## Tuning Fe2Ni3Pt3 (C2/m) to a target mean nearest-neighbour distance by way of the biaxial strain in the (001) plane

The question is at which biaxial strain in the (001) plane the mean nearest-neighbour distance of Fe2Ni3Pt3 (C2/m) comes to 2.5795 Å, within 0.0007 Å. It is settled by PBE calculations run in VASP 6.6.1. The settings open to us are limited to -1, 0, +1 and +2 %.

A first calculation at 0 % yields 2.5724 Å. Next run: +1 %, chosen because the value is too low and stretching a crystal usually moves its atoms apart. It gives 2.5770 Å. Drawing a straight line through the last two results puts the target near +1.5 %. Next run at +2 %, the nearest available, gives 2.5795 Å. Close enough to 2.5795 Å, and the search stops here.

Runs described so far, listed in the order made:

```
strain (%)  mean nearest-neighbour distance (Å)
0                                        2.5724
1                                        2.5770
2                                        2.5795
```